Target: a band gap of 0.83 eV for SiC (P3m1), within 0.02 eV. The setting to vary is the biaxial strain in the (0001) plane. All runs use r2SCAN+D4 in VASP 6.6.1. Settings are fixed in advance. They are -1.5, -0.75, 0, +0.75 and +1.5 %, and runs are possible at these only.

First run: at +1.5 %, the value is 1.10 eV.

The first run used the setting at one end of the range. Its value was too high. Only settings on one side remain. The next run uses 0 %. It gives 0.93 eV.

The last two runs suggest, on a straight line, a setting of about -0.88 %. The nearest available one is -0.75 %. At -0.75 %, the value is 0.83 eV.

The result meets the target of 0.83 eV within the tolerance. The search stops after three runs.

The table lists all runs described above. They appear in the order they were made.

| strain (%) | band gap (eV) |
|---|---|
| 1.5 | 1.10 |
| 0 | 0.93 |
| -0.75 | 0.83 |